We ask at which biaxial strain in the (111) plane the minimum direct gap of ZnS (zinc blende) reaches 2.098 eV, within 0.003 eV, and answer this with PBEsol calculations in GPAW. Runs are available at -1, -0.5, 0, +0.5 and +1 % and at no other settings.

Beginning at 0 %, we find 2.077 eV. That falls short of the target. To find out which way the setting should move, we ran a second calculation at -1 %, which gives 2.096 eV. This meets the target of 2.098 eV within the tolerance, which concludes the search.